The density of AlAs (zinc blende) should come to 3.944 g/cm³ (tolerance 0.006 g/cm³). The pressure is varied, and each setting is calculated with GFN1-xTB in tblite 0.8.0. We can set up runs at 0, 0.5, 1, 1.5 and 2 GPa and at no other setting.

First run at 2 GPa: 4.006 g/cm³. So far the value is too high. Known from physics: pressure raises the density. Next run uses 1.5 GPa and gives 3.980 g/cm³. Drawing a straight line through the two latest results points to roughly 0.81 GPa. At 1 GPa, the nearest setting, the value is 3.954 g/cm³. Not yet at the target, though the trend is right. At 0 GPa the result is 3.901 g/cm³. Between 0 GPa and 1 GPa the value must cross the target. At 0.5 GPa the result is 3.926 g/cm³. Result: no setting found. The target, 3.944 g/cm³, lies between what 0.5 GPa and 1 GPa give. These two are neighbours and both fall outside the tolerance. Of the two, 1 GPa is closer, at 3.954 g/cm³. A linear estimate places the target near 0.82 GPa.